The search looks among 11 crystals of space group R3m for one with an elastic constant C13 of 41.56 GPa ± 3.00 GPa. Candidates are calculated one by one with PET-OMAD-S in UPET.

For each candidate, the volume per atom is known from earlier calculations:

| candidate | volume per atom (Å³) |
|---|---|
| ZnInBiTe | 33.0 |
| Zn5Te2Se3 | 24.6 |
| ZrHfAl4C5 | 11.8 |
| MgCdS2 | 23.6 |
| Zr2Ti2CN3 | 10.7 |
| AuSbTeSe | 24.2 |
| B5As2P2N | 11.3 |
| HfMoC | 13.9 |
| Hg4Te3Se | 33.2 |
| Ga2In5P7 | 23.9 |
| Ga2In5N7 | 14.3 |

The search draws on a trend seen earlier for crystals of space group R3m: a larger volume per atom mostly comes with a lower elastic constant C13. Candidate 1, B5As2P2N, yields 59.25 GPa. Since the value is above the target, the next candidate has a larger volume per atom: HfMoC at 13.9 Å³, giving 116.08 GPa. Against expectation, HfMoC moves the result away from the target. The volume per atom is therefore not the only factor, and further candidates follow. To bring the value down, ZnInBiTe is chosen for its larger volume per atom of 33.0 Å³. It yields 22.70 GPa. Since the value is below the target, the next candidate has a smaller volume per atom: Zn5Te2Se3 at 24.6 Å³, giving 33.93 GPa. The result falls short of the target. Moving to a smaller volume per atom, we take MgCdS2 (23.6 Å³), which gives 41.16 GPa. With this result the crystal in question is found, after five runs.